### Bi2SeO2 (I4/mmm) and biaxial strain in the (110) plane: a step-by-step search for a wanted minimum direct gap

Here we search for the biaxial strain in the (110) plane that brings the minimum direct gap of Bi2SeO2 (I4/mmm) to 2.31 eV, to within 0.02 eV. Each trial is a calculation with GLLB-SC in GPAW 26.7.0. The structures used here were not relaxed with the same method but had been relaxed beforehand with PBEsol. Only 0, +1.2, +2.4 and +3.6 % are available as settings for the runs, and any answer must be chosen from among them.

The first run is made at +3.6 % and gives a value of 2.16 eV. Since the first run sat at the edge of the available settings and its value was too low, all remaining candidates lie on one side. Of these, +1.2 % comes next, and it gives 2.44 eV. A straight line through the last two runs reaches the target at about +2.3 %. The nearest setting available is +2.4 %, and it gives 2.30 eV. The result lies within the tolerance, which means the search is finished. Reaching 2.31 eV took three runs.